## Crystals that contain cadmium and the search for a wanted longitudinal speed of sound

Which of 12 crystals that contain cadmium has a longitudinal speed of sound of 6.11 km/s, within 0.08 km/s? We calculate the longitudinal speed of sound with SevenNet-l3i5 in SevenNet, one candidate at a time. The following table gives, for every candidate, the mean nearest-neighbour distance known from earlier calculations.

```
candidate    structure  mean nearest-neighbour distance (Å)
Mg2ZnCd3O6          Cm                                 2.05
CdPbO3             R32                                 2.23
MgIn4CdO8        F-43m                                 2.16
Be3CdTe4         P-43m                                 2.54
CdSiN2            P3m1                                 1.84
ZrCdCu2Se4       I-42m                                 2.51
ScInCdO4           R3m                                 2.14
BeCd2Se2S        I-4m2                                 2.44
MgCdPb2Sb4         I-4                                 2.89
Mg2Cd2SeS3          Cm                                 2.51
CdCuO2          P4/mmm                                 2.07
Zn2Cd2TeSe3       Pmm2                                 2.57
```

The choice of the next candidate follows a trend seen in earlier results for crystals that contain cadmium: a larger mean nearest-neighbour distance mostly comes with a lower longitudinal speed of sound.

1. We begin with ZrCdCu2Se4, which gives 3.59 km/s.
2. The value lies below the target. We therefore choose CdSiN2, with a smaller mean nearest-neighbour distance of 1.84 Å, and obtain 6.12 km/s.

Here the result agrees with the target of 6.11 km/s, which identifies this crystal as the one sought.